Finding the pressure at which Mg3ZnO4 (P4/mmm) reaches a target density

The aim of this part is to find the pressure at which the density of Mg3ZnO4 (P4/mmm) reaches 4.58 g/cm³, to within 0.01 g/cm³, using rigid-ion Morse calculations in LAMMPS 22 Jul 2025. Only the settings 0, 2.5, 5 and 10 GPa were available for the runs.

I started with a run at 2.5 GPa, which gives 4.53 g/cm³. It is known that pressure raises the density. As the current value was too low, this pointed towards 10 GPa, and that run returned 4.70 g/cm³. A linear estimate from the last two runs puts the target near 4.7 GPa, so I chose the nearest available setting, 5 GPa, where the result is 4.58 g/cm³. This meets the target of 4.58 g/cm³ within the tolerance, which brought the search to an end.